This memo sets out a search for the strain along [1-100] under uniaxial stress giving BN (P6_3/mmc) a band gap of 3.600 eV within 0.005 eV, using rVV10 calculations in the unnamed plane-wave code. For this study, calculations are possible at -1.5, -0.75, 0, +0.75 and +1.5 % and at no other setting.

Starting at 0 %, the value obtained is 3.576 eV. The result falls short of the target, but one run cannot show the trend. A second run at -0.75 % gives 3.598 eV. That lies within tolerance, and no further runs are needed.